CoNi2TeO6 (R3): setting the mean nearest-neighbour distance by means of biaxial strain in the (0001) plane

The aim is to find the biaxial strain in the (0001) plane at which the mean nearest-neighbour distance of CoNi2TeO6 (R3) reaches 2.014 Å, within 0.002 Å. This is determined by calculations with PET-OMat-S in UPET. Runs can be carried out at -1.5, 0, +1.5 and +3 % only.

The search begins at 0 %, where the result is 1.990 Å.

With the value too low, the relation that stretching a crystal usually moves its atoms apart determines the side on which to continue. The run at +3 % returns 2.013 Å. This value agrees with the target of 2.014 Å within the tolerance, so no further run is required.